Our target is a formation energy of −2.05 eV/atom, within 0.08 eV/atom, among 15 crystals that contain beryllium. Candidates are calculated one at a time with LDA in GPAW 26.7.0.

Earlier calculations give the mean nearest-neighbour distance for every candidate, as summarised in the following table.

<table>
<tr><th>candidate</th><th>mean nearest-neighbour distance (Å)</th></tr>
<tr><td>Be3Cu (C2/m)</td><td>2.1915</td></tr>
<tr><td>BeHgS2 (P3m1)</td><td>2.1764</td></tr>
<tr><td>MgBeO2 (P3m1)</td><td>1.7066</td></tr>
<tr><td>Be2SeS (P-4m2)</td><td>2.1232</td></tr>
<tr><td>CaBe2P2 (P-3m1)</td><td>2.3308</td></tr>
<tr><td>TiBeSi (P6_3/mmc)</td><td>2.2742</td></tr>
<tr><td>Be6Te5Se (Cm)</td><td>2.3193</td></tr>
<tr><td>MgBe2As2 (P-3m1)</td><td>2.3610</td></tr>
<tr><td>Hf2Be2AlSb (P-6m2)</td><td>2.4491</td></tr>
<tr><td>BeHgS2 (P-4m2)</td><td>2.2175</td></tr>
<tr><td>MgBeHgS3 (P3m1)</td><td>2.2594</td></tr>
<tr><td>CaZnBeGe2 (P4/nmm)</td><td>2.4827</td></tr>
<tr><td>Be2SiSnN4 (Aem2)</td><td>1.7665</td></tr>
<tr><td>CaBe2As2 (P-3m1)</td><td>2.4103</td></tr>
<tr><td>Be2BiI (P3m1)</td><td>2.4401</td></tr>
</table>

For crystals that contain beryllium, earlier results indicate that the formation energy is mostly higher where the mean nearest-neighbour distance is larger. We rely on this when choosing candidates. First in line is CaZnBeGe2. Its formation energy is −0.38 eV/atom. Being above the target, this calls for a candidate with a smaller mean nearest-neighbour distance. Be2SiSnN4, at 1.7665 Å, gives −0.98 eV/atom. The result exceeds the target, which points to a smaller mean nearest-neighbour distance. We therefore take MgBeO2 (1.7066 Å) and obtain −2.80 eV/atom. At this point the search ends without a match. Going by the results so far and the rule that guided the search, the crystal we are looking for should have a mean nearest-neighbour distance between 1.7066 Å and 1.7665 Å, yet none of the untried candidates falls in that range. The closest we came was MgBeO2, with −2.80 eV/atom.